The aim was to find the pressure that brings the lattice parameter b of In2Ge2Te4S (Cm) to 5.674 Å, within 0.010 Å. The calculations used r2SCAN in VASP 6.6.1. Calculations are available only at 0, 2, 4 and 8 GPa.

The starting point was 0 GPa, which gave 5.894 Å. So far the result is too high. It is known that pressure usually shortens the lattice parameters. The search therefore moves to 2 GPa. There the value is 5.873 Å. The last run approached the target but did not reach it. The next run, further along at 8 GPa, yielded 5.677 Å. This lies within the tolerance of the target value. No further runs are needed.